### Search for the pressure that gives ZrGeO4 (I4_1/a) a target longitudinal speed of sound

Target: a longitudinal speed of sound of 7.94 km/s for ZrGeO4 (I4_1/a), within 0.03 km/s, reached by adjusting the pressure. Each run is a PBEsol calculation in VASP. No settings other than 0, 5, 10 and 15 GPa are available for runs.

The first run is made at 0 GPa. Result: 7.56 km/s. An extreme setting was used first and produced a result below the target. Only one side of the range is left to search. 5 GPa gave 7.78 km/s. A straight line through the two latest results meets the target at about 8.6 GPa. The setting 10 GPa is taken as nearest and gives 7.95 km/s. With this, the target of 7.94 km/s is matched within the tolerance. The search ends here.